This search finds the pressure for which the mean nearest-neighbour distance of SiC (zinc blende) equals 1.8805 Å within 0.0010 Å. Calculations: PET-OMAD-S, UPET. Calculations exist for 0, 2, 4 and 8 GPa and for no other settings.

A first calculation at 0 GPa returns 1.8870 Å.

The value so far is too high. Since pressure usually brings the atoms closer together, the next setting is 2 GPa. It gives 1.8812 Å. This lies within the tolerance of the target. The search took two runs.